What pressure gives C11F7 (C2/m) the lattice parameter b we are after

You wanted to know what pressure brings the lattice parameter b of C11F7 (C2/m) to 7.35 Å, give or take 0.02 Å. I ran rVV10 calculations in the unnamed plane-wave code to find out. The calculations can only be run at 0, 2, 4 and 8 GPa.

To begin with I did a run at 0 GPa and got 7.63 Å. So far the value had come out too high. As pressure usually shortens the lattice parameters, the sensible next step was 4 GPa, and that run gave 7.35 Å. That falls within the tolerance, so no further runs were needed.